Finding the pressure that gives TiGeO4 (Cmmm) a chosen band gap

Our question concerns TiGeO4 (Cmmm): which pressure yields a band gap of 3.014 eV within 0.007 eV? We proceed by running G0W0@PBEsol calculations in VASP 6.6.1. The geometries used here come from an earlier relaxation with PBEsol. Since calculations could be done at 0, 2.5, 5 and 7.5 GPa only, the question must be answered among these values.

The first run, at 0 GPa, gives 2.956 eV. Starting from the end of the range gave a value that was too low. That leaves settings on one side only. With 2.5 GPa the result is 2.996 eV.

The step helped but was too small, so we continue to 5 GPa and find 3.033 eV. Neither 2.5 GPa nor 5 GPa gives a result within the tolerance, although 3.014 eV lies between their results and the two are adjacent settings. The best we can report is 2.5 GPa, with 2.996 eV. A linear estimate places the target near 3.7 GPa.

The following table summarises each run in turn, from first to last.

```
pressure (GPa)  band gap (eV)
0                       2.956
2.5                     2.996
5                       3.033
```